Our question: at what biaxial strain in the (0001) plane does the mean nearest-neighbour distance of GaS (R-3m) reach 2.3449 Å, within 0.0020 Å? We answer it with PBE+D3(BJ) calculations in the unnamed code. We can only run the calculation at a fixed set of settings. These are -2.4, -1.2, 0, +1.2 and +2.4 %.

Our starting point is +1.2 %. There the value is 2.3564 Å.

Physics tells us that stretching a crystal usually moves its atoms apart. The value is too high, so we step to 0 %. The result is 2.3441 Å.

This is within the tolerance, and the search ends. In total we made two runs.

An interpolation between runs puts exactly 2.3449 Å at roughly +0.08 %.